## Finding the biaxial strain in the (0001) plane that gives AlAs (wurtzite) the minimum direct gap we want

Our task is to find the biaxial strain in the (0001) plane at which AlAs (wurtzite) has a minimum direct gap of 2.113 eV, within 0.060 eV. We shall do this by running r2SCAN calculations in VASP. Only the following settings are available for the runs: -3, -1.5, 0, +1.5 and +3 %.

Our first calculation is at 0 %. The result is 2.291 eV. Since the result is too high and one point tells us nothing about the direction, we add a run at -3 %. This gives 2.604 eV. If we draw a straight line through the last two results, it meets the target at roughly +1.7 %. We therefore run at +1.5 %, the closest available setting, and get 2.008 eV. No setting meets the tolerance. The target of 2.113 eV falls between the results for 0 % and +1.5 %, which are next to each other in the list of settings. Of these, +1.5 % comes closest, giving 2.008 eV. Drawing a straight line between the two results suggests the target would be reached at roughly +0.9 %.